The question is simple to state: what share of Zn replaced by Mn gives Zn2SeS (P-4m2) a maximum gap near the Fermi level of 1.56 eV, to within 0.03 eV? Calculations with PBEsol in GPAW provide the answer. For this question, I am limited to 0, 6.25, 12.5 and 25 %.

A run at 6.25 % comes first, and it yields 1.24 eV. This falls short of the target. To learn which way the value moves, I need a second run, and at 12.5 % I get 0.97 eV. That moved the value away from the target, so I turn around and go to 0 %, which gives 1.56 eV. With this I have reached 1.56 eV within the tolerance, after three runs in all.